The question here is which biaxial strain in the (0001) plane brings the volume per atom of AuPd (R-3m) to 16.610 Å³, within 0.020 Å³. I ran PET-MAD-S 1.6 in UPET to find it. The available runs cover 0, +0.8, +1.6 and +2.4 % and nothing in between.

The run at 0 % comes out at 16.300 Å³. At this point the value was too low, and it is known that stretching a crystal usually gives it more volume. Following that, I tried +1.6 %, which gave 16.540 Å³. From a straight line through the last two runs I expect the target near +2.07 %, so I go to +2.4 %, the closest available. The result is 16.664 Å³. Neither +1.6 % nor +2.4 % gives a result within the tolerance, although these neighbouring settings bracket the target of 16.610 Å³. +2.4 % is the closer of the two, with 16.664 Å³. If the value changes linearly between them, the target lies at about +2.05 %.

I list the runs below in the same order as I carried them out.

```json
[
  {"strain (%)": 0, "volume per atom (Å³)": 16.300},
  {"strain (%)": 1.6, "volume per atom (Å³)": 16.540},
  {"strain (%)": 2.4, "volume per atom (Å³)": 16.664}
]
```